The maximum atomic spin moment of films that contain manganese: finding a suitable crystal

Our task is to find, among 10 films that contain manganese, a crystal whose maximum atomic spin moment equals 3.71 μB within 0.07 μB. Calculations with PBEsol in FLEUR are carried out for one candidate at a time. The density of states near the Fermi level of each candidate is known from earlier calculations and is listed in the following table.

```
candidate	crystal structure	film	DOS within 0.2 eV of the Fermi level (states/eV per atom)
MnBi(11-20)	NiAs type	8.4 Å	0.6
MgMnS2(001)	–	10 Å, Mn at the surface	0.1
MnAlCo2(110)	Heusler	9.9 Å	0.9
Mn3P2Te(100)	–	8 Å, Te at the surface	0.8
La2MnGa6(111)	Fm-3m	5.1 Å	0.7
MnCoSn2(110)	Heusler	8.9 Å	0.7
MnP(001)	Pnma	11.6 Å	0.7
Nb5Mn3Fe2(010)	–	11 Å, Fe at the surface	1.0
MnNi3(111)	Cu3Au type	4.0 Å	1.2
Mn2CoAu(110)	P4/mmm	8.4 Å	0.6
```

Earlier results for films that contain manganese show that those with a higher density of states near the Fermi level mostly have a smaller maximum atomic spin moment. This guides the choice of the next candidate.

1. We begin with MnCoSn2(110), for which the calculation gives 3.61 μB.
2. As the result is too low, we proceed to MnBi(11-20), whose density of states near the Fermi level of 0.6 states/eV per atom is lower. The calculation gives 3.71 μB.

This meets the requirement, and the search is complete after two runs.